Searching crystals that contain strontium for a target density of states near the Fermi level

The question here is which of 11 crystals that contain strontium has a density of states near the Fermi level of 0.399 states/eV per atom, within 0.010 states/eV per atom. We calculate the density of states near the Fermi level one candidate at a time, with PBE+U in VASP. The geometries going into these calculations come from a prior relaxation with PBE. We already have the mean atomic mass of all candidates. Here it is:

```
candidate          structure  mean atomic mass (u)
Sr2TiRuO6               I4/m                 42.02
Sr2ZrNbO6             P4/mmm                 45.54
SrRuO3      cubic perovskite                 47.34
SrCaFe2O4             I4/mmm                 37.92
SrTiNbSnO6             F-43m                 44.31
SrCaCr2O4             I4/mmm                 36.96
SrCaCo2O4             I4/mmm                 38.70
SrNbO3      cubic perovskite                 45.70
Sr2NbVO6              P4/mmm                 41.51
Sr3Ni2O5                Immm                 46.02
Sr2NbSnO6             P4/mmm                 48.29
```

Among crystals that contain strontium, a higher mean atomic mass has mostly gone with a higher density of states near the Fermi level in earlier results, and the search uses this to choose candidates.

Our first calculation is for Sr2ZrNbO6, with a result of 0.230 states/eV per atom. Since we fell short, the next choice is SrRuO3, with a higher mean atomic mass of 47.34 u. Its result is 0.403 states/eV per atom. That matches 0.399 states/eV per atom within the tolerance, so this crystal is the one, found after two runs.